At which biaxial strain in the (001) plane does the density of CsAlO2 (Fd-3m) come to 4.645 g/cm³, within 0.005 g/cm³? We settle this by calculations with PBEsol in GPAW. Calculations are available only at the following settings: -1, 0, +1 and +2 %.

The first run, at 0 %, gives 4.711 g/cm³. The value so far is too high. Since stretching a crystal usually lowers its density, the next setting to try is +1 %, which gives 4.680 g/cm³. The last two runs, joined by a straight line, suggest about +2.1 %. We therefore try +2 %, the nearest available setting, which gives 4.648 g/cm³. This is within the tolerance, so the search ends here after three runs.

The following table gathers the runs described in this section, arranged in the order in which they were performed.

```
strain (%)  density (g/cm³)
0                     4.711
1                     4.680
2                     4.648
```